The aim is to find the biaxial strain in the (0001) plane for which GaS (P6_3/mmc) has a band gap of 1.11 eV, to within 0.03 eV. Calculations with PBE+D3(BJ), carried out in VASP 6.6.1, serve this purpose. Only the settings -1, 0, +1 and +2 % are accessible to calculation.

At 0 %, the first run produces a value of 1.56 eV. The value exceeds the target, but one run gives no indication of the direction to take. A second run at +1 % gives 1.35 eV. A linear estimate based on the last two results places the target near +2.1 %. The run is therefore made at +2 %, the closest available setting, and yields 1.12 eV. The target is thereby reached within the tolerance, and the search closes after three runs.

The runs described above are listed in the following table in the order in which they were carried out.

```
strain (%)  band gap (eV)
0                    1.56
1                    1.35
2                    1.12
```